Goal: find the share of Te replaced by S that brings the density of In2TeC (R3m) to 6.06 g/cm³, give or take 0.04 g/cm³. Method: PBE, code: GPAW. Runs are possible only at 0, 33.3, 66.7 and 100 %.

At 33.3 % the result is 5.75 g/cm³. Below target. To learn which way the value moves, we run at 100 % as well and obtain 5.31 g/cm³. Since the last step took us further off, the next setting is 0 %, on the opposite side. It yields 6.03 g/cm³. That is close enough to 6.06 g/cm³ to count, so the search ends after three runs.